# Finding the strain along [1-100] under uniaxial stress that gives WS2 (R3m) a chosen minimum direct gap

At which strain along [1-100] under uniaxial stress does the minimum direct gap of WS2 (R3m) reach 1.78 eV, within 0.01 eV? Calculations with SCAN+rVV10 in VASP 6.6.1 answer the question. Calculations are available only at -1.2, 0, +1.2 and +2.4 %.

The search begins at 0 %, which gives 1.92 eV. Too high so far. A second run at −1.2 % is needed to see which way to go, and it gives 1.98 eV.

The last two runs, joined by a straight line, point to about +2.8 %. The nearest setting on offer is +2.4 %. It gives 1.78 eV. This meets the target of 1.78 eV within the tolerance, which ends the search.